The shear modulus of crystals that contain gallium and the choice of a crystal

We now seek, among 15 crystals that contain gallium, a crystal with a shear modulus of 45 GPa, allowing 5 GPa. The shear modulus is obtained with PBEsol in VASP 6.6.1 for one candidate after another.

The table below lists the volume per atom of each candidate, as known from earlier calculations.

| candidate | volume per atom (Å³) |
|---|---|
| GaP (P4_2/mnm) | 21.202 |
| ScGaIn2O6 (P-6m2) | 12.190 |
| SrGaGeH (P3m1) | 18.585 |
| Al2GaN3 (P-3m1) | 8.659 |
| CrGaCo2 (Heusler) | 11.219 |
| AlGa2SbAs2 (I-4m2) | 24.660 |
| Ga4BiSb3 (Pmm2) | 29.300 |
| AlGa2B3N6 (Cm) | 8.429 |
| GaB2P3 (I-4m2) | 14.073 |
| Ga2CdTe4 (I-4) | 31.376 |
| YGa2N3 (Immm) | 11.200 |
| LiGa2Co (Heusler) | 12.130 |
| ScAl2GaN4 (I-4) | 11.587 |
| Al3GaSb4 (I-42m) | 29.165 |
| Al3GaIn2Sb6 (P3m1) | 30.917 |

Within crystals that contain gallium, earlier results show a larger volume per atom mostly paired with a lower shear modulus, and this is what guides the choice here. The search starts with GaB2P3. Its shear modulus is 101 GPa. This is too high, so the next candidate should have a larger volume per atom: AlGa2SbAs2, with a volume per atom of 24.660 Å³. It gives 37 GPa. The two latest results, taken on a straight line, point to a volume per atom of roughly 23.337 Å³. We choose GaP, whose volume per atom of 21.202 Å³ is the nearest remaining, and obtain 34 GPa. With GaP the value moved the wrong way. The volume per atom guides the search, but it does not decide everything, and we carry on. Since the value is too low, the next candidate is SrGaGeH, with a smaller volume per atom of 18.585 Å³. Its result is 42 GPa. Since the result is within the tolerance, the search has found its crystal.